**Which of the crystals that contain selenium comes closest to the wanted maximum atomic spin moment**

The search concerns 11 crystals that contain selenium. The aim is to find one with a maximum atomic spin moment of 6.84 μB ± 0.20 μB, calculating the candidates one at a time with PBE+U in VASP.

Earlier calculations give the volume per atom for every candidate. The values are as follows.

| candidate | volume per atom (Å³) |
|---|---|
| Fe2SeO6 (P321) | 10.41 |
| Co2SeO4F2 (C2/c) | 16.88 |
| Sr4Co6SeO16 (Fmm2) | 17.16 |
| K2MnSe2O6 (R-3m) | 16.31 |
| CrTlSe2O8 (C2/m) | 16.44 |
| EuPt2SeS2 (P4_12_12) | 27.07 |
| Mn2Se3O8 (C2/c) | 16.66 |
| Li2Ni2SeO6 (C2/m) | 10.07 |
| RbMnSe2O6 (P6_3mc) | 17.36 |
| EuHgSe2 (Pmc2_1) | 29.12 |
| Cr2SeO6 (P4_2/mnm) | 10.16 |

Among crystals that contain selenium, a larger volume per atom has mostly gone with a larger maximum atomic spin moment in earlier results. The choice of candidates follows this. The first candidate is CrTlSe2O8. Its maximum atomic spin moment comes out as 2.92 μB. Since the value is too low, the search moves to a larger volume per atom. EuHgSe2, with 29.12 Å³, gives 6.75 μB. This crystal is the one sought, and the search ends.